**Locating the share of Sb replaced by As at which AlGaInSb3 (Imm2) reaches a set mean nearest-neighbour distance**

Using VASP 6.6.1 with PBEsol, we vary the share of Sb replaced by As for AlGaInSb3 (Imm2) until its mean nearest-neighbour distance comes to 2.69 Å, within 0.01 Å. Runs are possible only at 0, 33.3, 66.7, 83.3 and 100 %, so the answer is limited to these settings.

Starting from 33.3 %, the calculation returns 2.57 Å.

The result falls short of the target. To find the direction, we run at 83.3 % and obtain 2.51 Å.

Reversing direction, the run at 0 % returns 2.69 Å.

With this, the target is met and the search is complete.